### Which biaxial strain in the (0001) plane gives the wanted in-plane stress for NiPtTe2 (R3m)

At which biaxial strain in the (0001) plane does the in-plane stress of NiPtTe2 (R3m) equal 2.602 GPa, within 0.200 GPa? Calculations with PET-OMAD-S in UPET 0.3.1 settle it. Settings are fixed in advance. They are -1.6, -0.8, +0.8 and +1.6 %, and runs are possible at these only.

First run: at -0.8 %, the value is -1.157 GPa. So far the result is too low. Since more stretching needs more tensile stress, the search moves to +1.6 %. That run gives 2.605 GPa. The target is met. The search ends here, after two runs.